## HgPbS2 (R3m): pressure required for a given density

Objective: a density of 8.899 g/cm³ ± 0.030 g/cm³ for HgPbS2 (R3m), reached by adjusting the pressure. Method: r2SCAN+D3(BJ), run in VASP. No settings other than 0, 1.5, 3, 4.5 and 6 GPa can be run.

Run 1 at 0 GPa: 8.371 g/cm³. Status: the value is too low. It is known that pressure raises the density. Setting 3 GPa lies on the side this indicates, and its result is 8.723 g/cm³. The last two runs, joined by a straight line, point to roughly 4.5 GPa. Run at 4.5 GPa: 8.880 g/cm³. The search ends here, since the result is close enough to the target. Total: three runs.